For Cs2NaYCl6 (Fm-3m), the pressure is sought at which the density equals 3.364 g/cm³ to within 0.009 g/cm³. The runs are done with r2SCAN in VASP 6.6.1. Runs are available only at 0, 0.5, 1 and 1.5 GPa.

The run at 0 GPa comes first and gives 3.179 g/cm³.
It is known that pressure raises the density. The value so far being too low, 1 GPa was chosen next and gave 3.308 g/cm³.
A linear estimate points to roughly 1.43 GPa, so the next run is at the nearest setting, 1.5 GPa. It gives 3.365 g/cm³.
This lies within the tolerance of the target, so the search ends.